### Searching crystals of four elements for a target minimum direct gap

This section searches 14 crystals of four elements for one whose minimum direct gap is 2.7 eV, within 0.1 eV. Each candidate is calculated in turn with HSE06 in VASP. The crystal structures had been relaxed with LDA before these calculations. The table below gives the known mean atomic mass of each candidate.

\begin{tabular}{lr}
\hline
candidate & mean atomic mass (u) \\
\hline
Cd6Te2SeS3 (P3m1) & 92 \\
ScNbPb2O6 (Pmm2) & 65 \\
Ga2InSb2As (I-4m2) & 95 \\
SiGeSn2O8 (Cmm2) & 39 \\
Cd2Sn2Se3S (R3m) & 91 \\
MgCdSeS (R3m) & 62 \\
Zr2HfTiO8 (Pmm2) & 45 \\
BaCaTi2O6 (P4/mmm) & 37 \\
RbCuPb2Cl6 (P4/mmm) & 78 \\
Hf2TiSiO8 (I-4m2) & 47 \\
Sr2HfTiO6 (Amm2) & 50 \\
ZnCdHgTe3 (Imm2) & 127 \\
Al6Sb2As3P (Pmm2) & 55 \\
YScGaN3 (P3m1) & 41 \\
\hline
\end{tabular}

Since earlier results for crystals of four elements show that those with a higher mean atomic mass mostly have a smaller minimum direct gap, the mean atomic mass of each candidate offered a guide to where its minimum direct gap would lie.

1. The first result is that of Hf2TiSiO8: 5.7 eV.
2. This is above the target, and Ga2InSb2As is chosen next for its higher mean atomic mass of 95 u. It yields 0.7 eV.
3. A straight line through the last two results puts the target at a mean atomic mass of about 76 u. Of the candidates left, RbCuPb2Cl6 comes nearest (78 u), and it gives 2.7 eV.

With this, the search has found the crystal it was looking for after three runs.